The task is to find the strain along [0001] under uniaxial stress at which InN (wurtzite) has a volume per atom of 16.29 Å³, within 0.02 Å³. The calculations are carried out with vdW-DF-cx in SIESTA 5.4.2. The runs are restricted to -1.5, 0, +1.5 and +3 %, and no other settings can be used.

The first run, at 0 %, gives 16.07 Å³.

The current value is too low, and stretching a crystal usually gives it more volume. This points towards +1.5 %, where the result is 16.18 Å³.

A linear estimate from the last two runs puts the target at about +3.0 %. The nearest setting we can use is +3 %, giving 16.30 Å³.

This result is close enough to the target, so no further runs are needed.

For reference, all of the runs are collected in the following table in the order they were made.

\begin{tabular}{lr}
\hline
strain (\%) & volume per atom (Å³) \\
\hline
0 & 16.07 \\
1.5 & 16.18 \\
3 & 16.30 \\
\hline
\end{tabular}